**Which biaxial strain in the (001) plane gives SiGe7 (P-4m2) the density we want**

I search for the biaxial strain in the (001) plane that gives SiGe7 (P-4m2) a density of 5.05 g/cm³, within 0.01 g/cm³. The runs use Tersoff in LAMMPS 22 Jul 2025. Keep in mind that the setup allows -2.4, -1.6, -0.8 and 0 % and nothing else.

The first run, at 0 %, gives 5.00 g/cm³.

At this point the result is too low, and stretching a crystal usually lowers its density. That points to -0.8 %, and the run there gives 5.05 g/cm³.

This meets the target 5.05 g/cm³ within the tolerance, so no further runs are needed.